## Searching among crystals that contain molybdenum for a chosen density

The question here is which of 13 crystals that contain molybdenum has a density of 7.19 g/cm³, within 0.20 g/cm³. The density is calculated with PBEsol in VASP, one candidate at a time. For each candidate, the mean atomic mass is known in advance, as listed here.

```
candidate,mean atomic mass (u)
Mg2MoBrN2 (P-6m2),42.08
NbMo3O8 (C222),42.40
AlGaMo4C2 (P-6m2),63.07
Re2MoO9 (P4/mmm),51.03
NbCrMo2N4 (P-6m2),49.10
TiCo3Ru3Mo (P-4m2),77.98
CoMoGe (P-62m),75.84
CrMoO6 (P4/mbm),30.49
Ni3Mo (Pmmn),68.01
Mo2Si3Ge (P4mm),58.13
Fe3Mo (Cu3Au type),65.87
Ni4WMo3S16 (C2),50.81
TiMo (R-3m),71.91
```

Since earlier results for crystals that contain molybdenum show that a higher mean atomic mass mostly goes with a higher density, this trend serves as a guide in the search.

1. A first calculation for CrMoO6 yields a density of 4.20 g/cm³.
2. That falls short, so a crystal with a higher mean atomic mass is next. For Re2MoO9, with a mean atomic mass of 51.03 u, we find 6.31 g/cm³.
3. Joining the two most recent results by a straight line, the target should lie at a mean atomic mass of roughly 59.60 u. We therefore try Mo2Si3Ge (58.13 u) and obtain 7.06 g/cm³.

This is the crystal we wanted, and the search ended after three runs.